Among 8 crystals of space group Pmmm, one with a Young's modulus of 198.01 GPa, within 20.00 GPa, is sought. Calculations use PET-OMAD-S in UPET 0.3.1, one candidate per run.

Earlier calculations give the mean nearest-neighbour distance for each candidate:

\begin{tabular}{lr}
\hline
candidate & mean nearest-neighbour distance (Å) \\
\hline
Ca6As2Br3Cl3 & 2.864 \\
HfNb7N8 & 2.177 \\
CsSnI2Cl & 3.159 \\
CsGeI2Cl & 3.013 \\
CsPbI2Cl & 3.211 \\
Si3GeO8 & 1.786 \\
Hf2SiGeO8 & 1.926 \\
HfNbB4 & 2.009 \\
\hline
\end{tabular}

Among crystals of space group Pmmm, a larger mean nearest-neighbour distance has mostly gone with a lower Young's modulus in earlier results. The search uses this to choose candidates.

CsSnI2Cl is calculated first and gives 16.64 GPa. Ca6As2Br3Cl3 follows, chosen for its smaller mean nearest-neighbour distance of 2.864 Å. Result: 62.30 GPa. A straight-line estimate gives a mean nearest-neighbour distance of about 1.987 Å. Of the remaining candidates, HfNbB4 at 2.009 Å is nearest. Result: 476.20 GPa. The value is too high. HfNb7N8, whose mean nearest-neighbour distance is larger at 2.177 Å, gives 400.69 GPa. Search closed without a match after four runs. The results so far and the search rule indicate that the wanted crystal should have a mean nearest-neighbour distance between 2.177 Å and 2.864 Å. None of the untried candidates falls in that interval. Closest result: Ca6As2Br3Cl3, at 62.30 GPa.